### Lattice parameter c of ZrTaPb2O6 (P4/mmm) as a function of pressure

The aim here is to find the pressure at which ZrTaPb2O6 (P4/mmm) has a lattice parameter c of 4.05 Å, within 0.01 Å. The lattice parameter c was calculated with MACE-MPA-0 in MACE. Runs could be performed only at 0, 4, 8 and 12 GPa.

The first run, at 0 GPa, gives 4.15 Å.

Our value is too high. We know that pressure usually shortens the lattice parameters, so the next setting to try is 4 GPa, and it yields 4.12 Å.

Fitting a straight line to the last two points gives an estimate of about 13.3 GPa. The next run is at the nearest available setting, 12 GPa, and gives 4.06 Å.

This is within the tolerance, so the search is complete.